This section determines the pressure for which AlB7N8 (Cm) attains a band gap of 1.709 eV, to within 0.008 eV, using PBE+D3(BJ) calculations in VASP. It should be kept in mind that the runs are restricted to the settings 0, 1, 2 and 4 GPa.

The initial run is made at 0 GPa and gives 1.797 eV.

The search began at one of the two extreme settings, and the value obtained there was too high. This leaves only the settings on a single side as options, and 1 GPa was run next. It gave 1.755 eV.

Drawing a straight line through the last two runs places the target near 2.1 GPa. The closest setting that can be used is 2 GPa, and there the result is 1.706 eV.

This is close enough to the target to end the search, which took three runs in total.